The question here is at which thickness of a film with (11-20) faces the ionisation energy of Li2HCl (R-3m) reaches 5.03 eV, within 0.02 eV. We answer it with PBEsol calculations in VASP. The available settings are limited to 5, 8.3, 11.6 and 15 Å.

Starting at 11.6 Å, the result is 5.35 eV.

Since the value is too high and one run shows no direction, we add a run at 8.3 Å. It comes out at 5.23 eV.

The step was in the right direction, so we keep going and run at 5 Å. The result is 5.02 eV.

This lies within the tolerance around the target of 5.03 eV, and the search stops after three runs.

The following table gathers every run described so far, listed in the order they were made.

| thickness (Å) | ionisation energy (eV) |
|---|---|
| 11.6 | 5.35 |
| 8.3 | 5.23 |
| 5 | 5.02 |